The question here is which biaxial strain in the (001) plane sets the minimum direct gap of GaB4P5 (Cm) to 0.57 eV, within 0.01 eV, and we answer it with PBEsol calculations in ABINIT. Calculations are possible at -1.2, 0, +1.2 and +2.4 % and at no intermediate or further settings.

We start at -1.2 % and obtain 0.47 eV. A first result below the target at the outermost setting leaves only one direction open. The search therefore turns to 0 % and finds 0.51 eV.

We move further in the same direction, to +1.2 %, since the last step falls short. This yields 0.53 eV. The direction is right, but the step is too short. At +2.4 %, further along, the result is 0.56 eV. This lies within the tolerance of the target, so the search ends.